### Finding a crystal with the wanted Young's modulus among crystals of space group P-62m that contain sulfur

The question: which of 8 crystals of space group P-62m that contain sulfur has a Young's modulus of 145.6 GPa, within 3.0 GPa? We calculate the Young's modulus with MACE-MPA-0 in MACE, one candidate at a time.

Here is the mean nearest-neighbour distance for each candidate, taken from earlier calculations.

\begin{tabular}{lr}
\hline
candidate & mean nearest-neighbour distance (Å) \\
\hline
LiY3Se2S3 & 2.52 \\
Hf3P2S3 & 2.55 \\
Hf3As2S3 & 2.58 \\
Sc3CuSe2S3 & 2.37 \\
Sc3CuTe2S3 & 2.42 \\
Hf3Sb2S3 & 2.63 \\
Zr6FeS2 & 2.70 \\
Hf3Bi2S3 & 2.65 \\
\hline
\end{tabular}

For crystals of space group P-62m that contain sulfur, earlier results suggest a simple rule: a larger mean nearest-neighbour distance mostly means a higher Young's modulus. We follow it here.

The first candidate, Sc3CuSe2S3, comes out at 23.6 GPa. That is too low, so next we take a crystal with a larger mean nearest-neighbour distance: Zr6FeS2, whose mean nearest-neighbour distance is 2.70 Å. It gives 144.1 GPa. That matches 145.6 GPa within the tolerance, so this crystal is our answer.